We look among 13 crystals that contain molybdenum for one with a density of 8.9 g/cm³, within 0.2 g/cm³. Each candidate is calculated separately with r2SCAN in GPAW.

Below is the mean atomic mass of each candidate, known before the search starts.

```
candidate,structure,mean atomic mass (u)
W2Mo2Si5Ge3,Amm2,76.5
WMoSi4,Cmme,65.4
V2WMo,Heusler,95.4
NbMoC2,Pmm2,53.2
WMo,R3,139.9
TaWMo2P4,Amm2,85.1
MoSi2,I4/mmm,50.7
Nb2Mo3,C2/m,94.7
WMoO6,P4mm,47.0
MgAlMo4,C2/m,72.5
HfCdMoO6,P312,53.6
WMo2Si6,C222,60.5
TiNbMoSi6,P2,45.0
```

Earlier results for crystals that contain molybdenum show that those with a higher mean atomic mass mostly have a higher density. We use this to decide which candidate to try next.

We start with TaWMo2P4 and obtain 9.5 g/cm³.

The value exceeds the target. Next is W2Mo2Si5Ge3, with a lower mean atomic mass, namely 76.5 u. The calculation gives 9.0 g/cm³.

This is the crystal that meets the target of 8.9 g/cm³, so the search is complete.